Using PBE in GPAW, I calculate the maximum zone-centre phonon frequency without LO shift of 12 crystals that contain gallium one at a time until one reaches 704 cm⁻¹ within 20 cm⁻¹. For each candidate, the mean nearest-neighbour distance from earlier calculations is:

```
candidate,mean nearest-neighbour distance (Å)
TaNbGa6 (C2/m),2.708
AlGaS3 (C2/m),2.330
TaGa3 (I4/mmm),2.716
Ga3Sb2As (Imm2),2.567
Ga2BP3 (P3m1),2.186
TiGa6W (C2/m),2.681
GaBSbAs (P3m1),2.292
GaAgSi (half-Heusler),2.652
AlGa2SbAs2 (I-4m2),2.536
CaGaSnH (P3m1),2.187
GaIn2As3 (Imm2),2.559
GaAgTeSe (P4/mmm),2.850
```

For crystals that contain gallium, earlier results link a larger mean nearest-neighbour distance to a lower value of maximum zone-centre phonon frequency without LO shift in most cases. I pick candidates with this in mind. First I calculate GaAgSi and get 213 cm⁻¹. The result is below the target. Next is GaBSbAs, with a smaller mean nearest-neighbour distance of 2.292 Å, which gives 690 cm⁻¹. With this crystal the search is complete after two runs.